Calculations with HSE06 in the unnamed code are used to find the biaxial strain in the (110) plane at which the volume per atom of Pt (fcc) is 15.159 Å³, within 0.005 Å³. Calculations can be carried out only at -0.5, 0, +0.5 and +1 %.

At 0 %, the first calculation yields 15.140 Å³. The current value is too low. It is known that stretching a crystal usually gives it more volume. The search therefore moves to +1 %, which yields 15.215 Å³. With the target between the values obtained at 0 % and +1 %, the next calculation is made at +0.5 %, yielding 15.162 Å³. The result is within the tolerance, so the search is complete after three runs.

The table below lists every run from the preceding description, ordered by time of execution.

| strain (%) | volume per atom (Å³) |
|---|---|
| 0 | 15.140 |
| 1 | 15.215 |
| 0.5 | 15.162 |